We looked for a volume per atom of 12.03 Å³, within 0.40 Å³, among 9 crystals of space group R3m. One candidate at a time was calculated with PBEsol in Quantum ESPRESSO.

The following table lists the mean atomic mass, which is known for every candidate.

| candidate | mean atomic mass (u) |
|---|---|
| Ga3In2P5 | 59.37 |
| Ti2SiN | 34.46 |
| Si4C | 24.87 |
| Sc2Hf3PC4 | 70.44 |
| MnHgSeS | 91.64 |
| Zn3Be2TeS4 | 47.00 |
| Hg5Te3Se2 | 154.37 |
| Nb2Si3C5 | 33.01 |
| Co2NiRuSi8 | 41.86 |

For crystals of space group R3m, earlier results indicate that the volume per atom is mostly larger where the mean atomic mass is higher. The choice of candidates follows this trend. For the first candidate, Hg5Te3Se2, the volume per atom came out as 32.39 Å³. The value was too high. The next candidate, Nb2Si3C5, has a lower mean atomic mass of 33.01 u, and it gave 11.79 Å³. It is therefore the crystal that was looked for. The search required two runs.